Target density for LaCuSeO (P4/nmm): search over biaxial strain in the (110) plane

At which biaxial strain in the (110) plane does the density of LaCuSeO (P4/nmm) reach 6.857 g/cm³, within 0.006 g/cm³? Calculations with PET-MAD-S 1.6 in UPET 0.3.1 answer this. Each run must use one of the following settings: -1.5, -1, -0.5 and 0 %.

The first run, at -1 %, gives 6.894 g/cm³. The current value is too high. Since stretching a crystal usually lowers its density, the next run uses 0 %, which gives 6.820 g/cm³. From a straight line through the last two results, the target lies near -0.50 %. At -0.5 %, the closest available setting, the result is 6.855 g/cm³. This is within the tolerance, so the search ends.